I searched for the share of Zr replaced by Hf that gives Zr2NiPtGe2 (P-4m2) a formation energy of -0.97 eV/atom, accepting a deviation of 0.01 eV/atom. All runs used r2SCAN with the unnamed plane-wave code. Calculations can only be run at the following settings: 0, 33.3, 66.7, 83.3 and 100 %.

At 33.3 %, the calculation gives -0.95 eV/atom. Because the result is too high and the trend is not yet known, I ran a second calculation at 0 %. The result was -0.97 eV/atom. This agrees with -0.97 eV/atom within the tolerance, so no further runs are needed.